For ZrHfTi2O8 (C222), the strain along [010] under uniaxial stress is sought at which the transverse strain comes to 0.9 %, within 0.1 %. Each run is a calculation with PBE in VASP. The set of settings at which calculations were possible is limited to -3, -1.5, +1.5 and +3 %.

At +1.5 %, the initial run yields −0.5 %. The value obtained so far is too low. Since a crystal that is stretched in one direction usually shrinks across it, the next run uses −3 %, which gives 0.9 %. With this result inside the tolerance, the search is complete after two runs.